## Search among crystals of two elements for a set bulk modulus

Task: find which of 13 crystals of two elements has a bulk modulus of 137 GPa, within 9 GPa. The bulk modulus is calculated for one candidate at a time, with rVV10 in VASP.

The candidates and their volume per atom, as found in earlier calculations, are as follows.

```
candidate   structure  volume per atom (Å³)
MnI2             C2/m                 33.74
SnCl2       CdI2 type                 29.78
MoSe2       CdI2 type                 21.35
HfC         rock salt                 12.80
SnO2         I4_1/amd                 14.36
BP           P6_3/mmc                 16.50
CdI2             R-3m                 36.81
GeTe              R3m                 29.43
InAg3      Cu3Au type                 19.40
YIr         CsCl type                 20.68
ZrC         rock salt                 13.33
MoTe2             R3m                 26.78
VC          rock salt                  9.17
```

The choice follows a trend seen in earlier results. For crystals of two elements, those with a larger volume per atom mostly have a lower bulk modulus.

1. Start: GeTe, with a bulk modulus of 33 GPa.
2. The value falls short. A crystal with a smaller volume per atom should help. InAg3, at 19.40 Å³, gives 78 GPa.
3. Too low. We choose ZrC, with a smaller volume per atom of 13.33 Å³. It gives 216 GPa.
4. The last two results, on a straight line, point to a volume per atom of about 16.80 Å³. BP (16.50 Å³) is nearest and gives 70 GPa.
5. A linear estimate puts the target at about 15.05 Å³ in volume per atom. The nearest candidate left is SnO2, with 14.36 Å³. Result: 141 GPa.

This is the crystal in question, and the search is done.